To find which of 13 crystals that contain titanium reaches a maximum zone-centre phonon frequency without LO shift of 563 cm⁻¹ (within 20 cm⁻¹), candidates were run one by one with LDA in CP2K.

Below are the candidates with their bulk modulus, obtained in earlier calculations.

```
candidate                  bulk modulus (GPa)
Ti2Se3S (P3m1)                          46.85
PbTiO3 (P4mm)                          106.66
Cs4TiSe4 (P-43m)                        18.05
TiN (rock salt)                        325.43
PbTiO3 (cubic perovskite)              207.12
Ti3Hg (Cu3Au type)                     139.93
TiC (rock salt)                        291.14
TiSiS4 (P-4m2)                          35.64
TiSiC2 (P-4m2)                         201.14
Rb4TiSe4 (P-43m)                        20.14
TiMoS4 (P-6m2)                          63.73
TiSiO4 (Cmmm)                          275.18
Zr2TiSnS8 (P2/m)                        46.63
```

For crystals that contain titanium, earlier results link a higher bulk modulus to a higher maximum zone-centre phonon frequency without LO shift in most cases. The choice of candidates follows that trend.

1. Ti3Hg was calculated first and gives 246 cm⁻¹.
2. With the result too low, the search moves to TiN, whose bulk modulus is 325.43 GPa, a higher value. It yields 554 cm⁻¹.

Since this crystal fits, the search stops after two runs.